The 9 crystals of space group Cm that contain sulfur are searched for a bulk modulus of 28 GPa, within 1 GPa, by calculating one candidate at a time with PET-MAD-S 1.6+D3(BJ) in UPET. The formation energy of each candidate is known from earlier calculations:

\begin{tabular}{lr}
\hline
candidate & formation energy (eV/atom) \\
\hline
TiPtSe2S2 & -0.9092 \\
GeSn2Se4S2 & -0.3779 \\
Zn3TeSeS & -0.7983 \\
Sb4TeSe3S2 & -0.2725 \\
Mo3Se2S4 & -0.9604 \\
Bi2Sb2TeSe3S2 & -0.3182 \\
Si2SeS3 & -0.7438 \\
Mg5PbSe3S3 & -1.3832 \\
Hf4PtSe2S8 & -1.5160 \\
\hline
\end{tabular}

For crystals of space group Cm that contain sulfur, earlier results link a higher formation energy mostly to a lower bulk modulus. The search uses this to choose candidates.

Bi2Sb2TeSe3S2 comes first and gives 33 GPa.

This is too high, so a crystal with a higher formation energy comes next: Sb4TeSe3S2, with -0.2725 eV/atom. It gives 28 GPa.

This crystal meets the target 28 GPa within the tolerance and ends the search after two runs.